Finding the biaxial strain in the (0001) plane that gives TiSiO4 (P6_3mc) a desired minimum direct gap

To find out which biaxial strain in the (0001) plane gives TiSiO4 (P6_3mc) a minimum direct gap of 5.828 eV, within 0.005 eV, we carry out a series of HSE06 calculations in VASP. These calculations start from structures previously relaxed with PBEsol. Calculations are available only at the following settings: -0.5, 0, +0.5 and +1 %.

A first calculation at 0 % yields 5.795 eV.

That falls short of the target. To learn which direction helps, we make a second run at -0.5 %, which gives 5.826 eV. Since this agrees with 5.828 eV within the tolerance, the search is complete after two runs.